Matching a wanted linear thermal expansion coefficient at 300 K within a set of crystals that contain rhodium

We look for a linear thermal expansion coefficient at 300 K of 15.17 ×10⁻⁶/K, within 0.30 ×10⁻⁶/K, among 9 crystals that contain rhodium. Each candidate is calculated separately. The method is PBEsol, the program Quantum ESPRESSO. Below is the formation energy of each candidate, as found in earlier calculations.

| candidate | formation energy (eV/atom) |
|---|---|
| Mg2AgRh (Heusler) | −0.3435 |
| Al3Rh (Cu3Au type) | −0.4919 |
| Li2GaRh (F-43m) | −0.4620 |
| Al3Rh2Ru (P-3m1) | −0.9870 |
| Al2CuRh (Heusler) | −0.6317 |
| Be2AlRh3 (P-3m1) | −0.7803 |
| Al2RhIr (P4/mmm) | −1.0104 |
| NbRh3 (Cu3Au type) | −0.5545 |
| Al3RhRu2 (P-3m1) | −0.8063 |

The formation energy helps us here. In earlier results for crystals that contain rhodium, crystals with a higher formation energy mostly also had a larger linear thermal expansion coefficient at 300 K. We start with Be2AlRh3. The result is 8.53 ×10⁻⁶/K. This lies below the target. So we move to a higher formation energy. Li2GaRh has −0.4620 eV/atom and gives 14.20 ×10⁻⁶/K. The straight line through the last two results reaches the target at a formation energy of about −0.4075 eV/atom, and Mg2AgRh (−0.3435 eV/atom) is closest among those left. It gives 15.31 ×10⁻⁶/K. With this crystal the search is complete.